## Tuning TiAlCo2 (P4/mmm) to a set maximum zone-centre phonon frequency without LO shift through the strain along [001] under uniaxial stress

The maximum zone-centre phonon frequency without LO shift of TiAlCo2 (P4/mmm) depends on the strain along [001] under uniaxial stress. Which strain along [001] under uniaxial stress gives 430 cm⁻¹, within 1 cm⁻¹? PBEsol calculations in VASP are used to find out. Runs are available only at -2.4, -1.6, -0.8 and 0 %.

Starting at 0 % gives 403 cm⁻¹. The first run sat at an extreme setting and came out too low. That leaves settings on one side only. -0.8 % is next. It gives 411 cm⁻¹. By a straight line through the last two results, the target lies near -2.70 %. So the next run is at -2.4 %. It gives 429 cm⁻¹. This meets the target of 430 cm⁻¹. No further runs.